Using PBE in ABINIT 10.8.3, runs on Al2GaInP4 (P-4m2) are made at several values of share of P replaced by Bi until the lattice parameter a comes to 4.0529 Å, within 0.0080 Å. No settings other than 0, 6.25, 12.5 and 25 % could be computed in this series.

At 25 %, the result was 4.1235 Å.

Because the first run was made at the extreme setting and its result was too high, the search can proceed in one direction only. The run at 12.5 % followed and gave 4.0483 Å.

This result falls within the accepted tolerance around the target of 4.0529 Å. No further setting was tested.